**Selection of crystals of space group P4/mmm by formation energy**

Starting from 12 crystals of space group P4/mmm, candidates were calculated one by one with PBE in Quantum ESPRESSO to find one with a formation energy of -1.39 eV/atom, within 0.10 eV/atom. The table below lists the mean nearest-neighbour distance of the candidates, taken from earlier calculations.

| candidate | mean nearest-neighbour distance (Å) |
|---|---|
| CaZr2PbO6 | 2.242 |
| Ba2TaAlO6 | 2.151 |
| Mn3Zn2Al | 2.630 |
| YCoGe5 | 2.641 |
| NbCo2Ir | 2.640 |
| TaNbN2 | 2.207 |
| CuW | 2.642 |
| Sr2TlAgO4 | 2.250 |
| Al2PtIr | 2.638 |
| BaNa4S2Cl2 | 2.810 |
| NiRuSi2 | 2.480 |
| Sr2Ni2O5 | 2.025 |

Among crystals of space group P4/mmm, a larger mean nearest-neighbour distance mostly went with a higher formation energy in earlier results, and the search made use of this. The first candidate was Ba2TaAlO6, with a formation energy of -2.93 eV/atom. This was too low, so a crystal with a larger mean nearest-neighbour distance came next: NiRuSi2, with a mean nearest-neighbour distance of 2.480 Å. It gave -0.44 eV/atom. This was too high, so a crystal with a smaller mean nearest-neighbour distance came next: CaZr2PbO6, with a mean nearest-neighbour distance of 2.242 Å. It gave -2.79 eV/atom. The value fell short of the target, so the search moved to a larger mean nearest-neighbour distance, taking Sr2TlAgO4 (2.250 Å). It gave -1.39 eV/atom. This crystal met the target of -1.39 eV/atom and was therefore the one sought.